Which strain along [110] under uniaxial stress gives Cu2ZnSnS4 (I-4) a volume per atom of 19.53 Å³, to a tolerance of 0.01 Å³? Runs with r2SCAN in VASP 6.6.1 settle the question. The available runs are limited to the settings -3.6, -2.4, -1.2 and 0 %.

A first run at 0 % gives 19.81 Å³.

The search has so far produced a value that is too high. Because stretching a crystal usually gives it more volume, it proceeds to −2.4 %, where the result is 19.62 Å³.

A linear estimate from the last two results places the target near −3.5 %. The closest setting that can be used is −3.6 %, which yields 19.53 Å³.

The result meets the target within the tolerance, and the search stops here, after three runs.

The runs described above are listed below in the order in which they were carried out.

| strain (%) | volume per atom (Å³) |
|---|---|
| 0 | 19.81 |
| −2.4 | 19.62 |
| −3.6 | 19.53 |